**Screening crystals that contain indium for a target band gap**

Out of 11 crystals that contain indium, one is sought whose band gap equals 1.68 eV within 0.08 eV. The band gap is computed candidate by candidate with GLLB-SC in GPAW 26.7.0. All calculations start from structures that had been relaxed with PBE. The mean atomic mass is already known for every candidate. The table below lists it.

```
candidate  structure  mean atomic mass (u)
InCuGeS4         I-4                  54.2
Al3InN4           Pm                  31.5
InAlN2         I-42d                  42.5
AlGaIn2P4         Pm                  56.3
InOF            Fddd                  49.9
Ga3InP4           Cm                  56.0
GaIn2P3        I-4m2                  65.4
YAl2InN4       P-42m                  39.2
In2S3           R-3c                  65.2
AlInP2          P3m1                  50.9
AlGaIn6N8         Pm                  56.1
```

For crystals that contain indium, the band gap has mostly decreased as the mean atomic mass increased in earlier results. The choice of the next candidate follows this pattern.

1. For the first candidate, Al3InN4, the band gap is 3.46 eV.
2. The value exceeds the target, so the search moves to a higher mean atomic mass. The next candidate, InCuGeS4, has 54.2 u. It yields 2.46 eV.
3. Since the result is too high, a candidate with a higher mean atomic mass is chosen. In2S3 has a mean atomic mass of 65.2 u and gives 1.26 eV.
4. Too low a value calls for a lower mean atomic mass. The candidate AlGaIn2P4, with 56.3 u, is calculated next and gives 1.71 eV.

With this result the sought crystal is found. The search is complete.